### Finding a crystal with a given band gap among crystals that contain hafnium

Which of 15 crystals that contain hafnium has a band gap of 4.61 eV, within 0.20 eV? The band gap is calculated for one candidate at a time, with PBEsol in VASP. Relaxation of the structures was done earlier, with PBE.

For every candidate, the mean atomic mass is already available:

| candidate | mean atomic mass (u) |
|---|---|
| Zr3HfO8 (I-42m) | 48.3 |
| HfWSi2 (P4/mmm) | 104.6 |
| HfTiSi4 (F222) | 56.4 |
| HfWO4 (C2/m) | 71.1 |
| HfSiGeN4 (Cm) | 47.9 |
| ZrHf3O8 (Cmmm) | 62.9 |
| Zr2Hf2Ni7Ge6 (Fmmm) | 81.5 |
| ZrHf2GeO8 (Pmm2) | 54.1 |
| Hf3SnO8 (Amm2) | 65.2 |
| HfNbN2 (P-6m2) | 74.9 |
| Hf2Pt3Ir3B2 (P4mm) | 154.1 |
| BaSrHfPbO6 (Pmm2) | 70.7 |
| Zr3Hf3Si2O16 (C2) | 46.7 |
| Zr2HfTa3N6 (Pmm2) | 82.3 |
| ZrHfSi2O8 (I-4m2) | 37.8 |

Earlier results for crystals that contain hafnium help here. In these, the band gap is mostly smaller when the mean atomic mass is higher. The calculation for Hf2Pt3Ir3B2 comes first. It gives a band gap of 0.00 eV. The result is below the target. We pick a crystal with a lower mean atomic mass. This is Zr2Hf2Ni7Ge6, at 81.5 u. It gives 0.00 eV. The value is too low. A lower mean atomic mass should help, so we try ZrHfSi2O8 (37.8 u). It gives 4.61 eV. This is the crystal we were looking for.